We want to find, among 13 crystals of space group Cm, one whose band gap is 0.69 eV to within 0.10 eV. Each candidate is calculated in turn with PBEsol in Quantum ESPRESSO. The candidates and their known mean atomic mass are these:

| candidate | mean atomic mass (u) |
|---|---|
| CdCu3O4 | 45.88 |
| Al4SbAs2P | 51.31 |
| Y2SiGeO7 | 35.50 |
| ZrGe3O8 | 36.43 |
| AlGaInP3 | 50.74 |
| ZnCd4Te5 | 115.30 |
| ZrGePb2N4 | 79.29 |
| CsKSe3 | 81.78 |
| Al4Ga2AsP5 | 39.76 |
| Cd3Hg3Se2S4 | 102.10 |
| Tl3Cu5O4 | 82.91 |
| Sc2Al3Ga2N7 | 29.17 |
| Al3GaIn2Sb3As3 | 80.86 |

Earlier results help here. Among crystals of space group Cm, those whose mean atomic mass is higher mostly have a band gap that is smaller, and this guides the choice.

For Tl3Cu5O4, the first candidate, the result is 0.28 eV.

This is too low, so we turn to a crystal with a lower mean atomic mass: ZrGePb2N4, with 79.29 u. It gives 1.72 eV.

This is too high, so we turn to a crystal with a higher mean atomic mass: CsKSe3, with 81.78 u. It gives 0.63 eV.

This is the crystal we wanted, and the search ended after three runs.